Screening crystals that contain lithium by volume per atom

For 10 crystals that contain lithium, PBE calculations in CP2K determine the volume per atom one crystal at a time until one matches 10.3 Å³ within 0.8 Å³.

The mean atomic mass is available in advance for every candidate and appears in the table below.

```
candidate   structure  mean atomic mass (u)
LiNbF6            R-3                 26.73
Li3Al2Sb2        C2/m                 45.47
Li2PdO2          Immm                 30.46
SrLi3AlTe4      P-43m                 71.76
Li2Cu2WS4       I-42m                 50.34
Li3NbTeS3         R3m                 42.19
Li2MgGe2Sn        R3m                 50.36
Li4MoO4          I4/m                 20.86
K3LiCr2O8       P-3m1                 25.44
LiCl        NiAs type                 21.20
```

In earlier results, crystals that contain lithium whose mean atomic mass is higher mostly show a volume per atom that is larger. The choice of candidates relies on this.

First, we calculate Li3NbTeS3 and obtain 30.2 Å³.

The result exceeds the target. We pick Li4MoO4, with a lower mean atomic mass of 20.86 u, and obtain 10.7 Å³.

That matches the target of 10.3 Å³ within the tolerance, and the search ends after two runs.